Here the task is to find which strain along [010] under uniaxial stress gives Si2GeN4 (P1) a band gap of 3.800 eV, within 0.005 eV, and LDA calculations in CP2K do the work. All crystal structures had been relaxed with PBEsol before these calculations were run. Now, runs can be done at -0.5, 0, +0.5 and +1 %, but not at any other setting.

First we try 0 %. That gives 3.817 eV. We're too high, and we need a second point to see the trend, so we run at +1 %. The result is 3.760 eV. A straight line through the last two runs reaches the target at about +0.30 %. The nearest setting we can use is +0.5 %, and it gives 3.790 eV. Here the search ends without a setting that works. The target of 3.800 eV lies between the results for 0 % and +0.5 %, which are neighbours among the available settings, but neither result is within the tolerance. The closer of the two is +0.5 %, with 3.790 eV, and a straight line between the two results would reach the target at about +0.31 %.